On the choice of biaxial strain in the (10-10) plane that gives InP (wurtzite) a desired density

For InP (wurtzite), the aim is to find the biaxial strain in the (10-10) plane at which the density comes to 4.77 g/cm³ within 0.01 g/cm³. Calculations with PBEsol, carried out in ABINIT, settle the matter. Only the settings -2.4, -1.6, -0.8 and 0 % are open to calculation, which means that the value in question has to be located within this fixed set.

A first calculation at −1.6 % yields 4.86 g/cm³. It is known that stretching a crystal usually lowers its density. With the current value too high, this fixes the side on which the search must continue, and the run with −0.8 % returned 4.81 g/cm³. The last two runs, joined by a straight line, suggest that the target is reached at about −0.16 %. We therefore take 0 %, the nearest setting, and obtain 4.77 g/cm³. That is close enough to 4.77 g/cm³, so no further run is needed.